## The formation energy of crystals of space group Pm and a search for a target value

Our candidates are 13 crystals of space group Pm. The goal is a formation energy of -0.83 eV/atom, within 0.10 eV/atom. Each calculation uses PBEsol in VASP 6.6.1 and covers one crystal. We already know the mean nearest-neighbour distance of each candidate from earlier calculations:

```
candidate	mean nearest-neighbour distance (Å)
TaNbAs2O10	1.839
Pd3PtSi3Ge	2.440
MgCdCu2O4	1.968
Pb2SeSO6	1.813
ZrWO5	1.898
Si3Ge3Sb8	2.652
Al3CoNiCu	2.469
HfSiSn2O8	1.942
AgPd	2.772
TaNbVCN2	2.053
ZrPt4MoSi6	2.455
Ga5Tl3C6	2.055
TaSi5Ge3C3	2.048
```

Earlier results for crystals of space group Pm link the two properties: a larger mean nearest-neighbour distance mostly comes with a higher formation energy. This holds for crystals of space group Pm, and we use it to guide the choice.

We begin with Al3CoNiCu and get -0.51 eV/atom.

We are above the target. So we look for a smaller mean nearest-neighbour distance. Pd3PtSi3Ge, at 2.440 Å, gives -0.62 eV/atom.

This is too high, so we go to a crystal with a smaller mean nearest-neighbour distance. That is Ga5Tl3C6, with 2.055 Å. Its result is 1.03 eV/atom.

The rule of thumb fails for Ga5Tl3C6. Its result is further from the target. Other things matter besides the mean nearest-neighbour distance. We go on. We are above the target. So we look for a smaller mean nearest-neighbour distance. Pb2SeSO6, at 1.813 Å, gives -1.25 eV/atom.

Draw a straight line through the last two results. It reaches the target near a mean nearest-neighbour distance of 1.858 Å. The closest remaining candidate is TaNbAs2O10 (1.839 Å), and it gives -1.89 eV/atom.

For TaNbAs2O10, the value went the wrong way. The rule of thumb did not hold here. The mean nearest-neighbour distance is only part of the story, so we continue. We are below the target. So we look for a larger mean nearest-neighbour distance. TaNbVCN2, at 2.053 Å, gives -0.88 eV/atom.

That is close enough to -0.83 eV/atom. This crystal is the one we wanted.